Screening crystals that contain niobium for a given volume per atom

We search 10 crystals that contain niobium for a volume per atom of 11.456 Å³, within 0.200 Å³, calculating one candidate after another with MACE-MPA-0 as implemented in MACE.

Below we list the mean atomic mass, which is already available for all candidates.

```
candidate      structure  mean atomic mass (u)
Ti5NbN6             C2/m                    35
TiNbVN3             C2/m                    39
Lu2TaNbSi4O16      P-4m2                    41
TaNb2Sb             Ama2                   122
ZrNb2N3           I4/mmm                    53
TaNbN2                C2                    75
Nb2PC           P6_3/mmc                    57
HfNbAlC           P6_3mc                    78
TaNbN               P31m                    96
ZrHfNb2N4           P3m1                    64
```

Earlier results for crystals that contain niobium show that those with a higher mean atomic mass mostly have a larger volume per atom, which helps guide the choice here.

Our first calculation, for TaNb2Sb, yields 18.690 Å³. That is too high, so we turn to a crystal with a lower mean atomic mass: ZrNb2N3, whose mean atomic mass is 53 u. It gives 11.530 Å³. This crystal fits the target of 11.456 Å³, which ends the search.